Using PBEsol in VASP 6.6.1, runs at several settings of strain along [100] under uniaxial stress are made until the density of Zr4TaC5 (I4/mmm) lies within 0.01 g/cm³ of 8.15 g/cm³. Only the following settings are available: -1.6, -0.8, 0, +0.8 and +1.6 %.

Run one is made at +1.6 % and gives 8.08 g/cm³.

Known from physics: stretching a crystal usually lowers its density. With the current value too low, the search moves to 0 % and obtains 8.15 g/cm³.

That result is close enough to the target of 8.15 g/cm³, and the search stops after two runs.